**Target maximum zone-centre phonon frequency without LO shift for BiSbTe2Se (R3m): scan of pressure**

At which pressure does the maximum zone-centre phonon frequency without LO shift of BiSbTe2Se (R3m) reach 184 cm⁻¹ within 1 cm⁻¹? Determined by calculations with PBE+D3 in CP2K 2026.2. Runs are possible only at 0, 1.5, 3 and 6 GPa.

Starting at 0 GPa, the result is 173 cm⁻¹. Since the first run, at an extreme setting, fell short, the remaining candidates all lie on one side. 1.5 GPa gives 174 cm⁻¹. Still short of the target after a step the right way. At 3 GPa, further on, the result is 177 cm⁻¹. A straight line through the last two results points to about 6.5 GPa. The nearest setting, 6 GPa, gives 184 cm⁻¹. The search is complete after four runs, as this result lies within tolerance.